At which share of Cl replaced by Br does the lattice parameter a of RbCl (rock salt) come to 6.850 Å, within 0.020 Å? This is answered with PET-OMAD-S in UPET. Runs are available only at 0, 25, 50, 75 and 100 %.

The search starts at 50 %. This gives 6.708 Å. This is below the target. A second run, at 25 %, is needed to find the direction. It gives 6.628 Å. A linear estimate from the last two runs puts the target near 94 %. The closest available setting is 100 %, which gives 6.845 Å. The result is close enough to the target. The search took three runs.